**Finding the biaxial strain in its plane that gives BiSb3Te6 (single layer) the wanted electron affinity**

Task: find the biaxial strain in its plane at which the electron affinity of BiSb3Te6 (single layer) reaches 4.43 eV, within 0.02 eV. We answer this with PBE calculations in VASP 6.6.1. You can run the calculation at 0, +1, +2 and +3 %, but at no other setting.

First we calculate at +1 %. This gives 4.56 eV.

This is too high. One run does not show which way to go. So we make a second run at 0 %. It gives 4.43 eV.

We are close enough to 4.43 eV now, so we stop. In total we made two runs.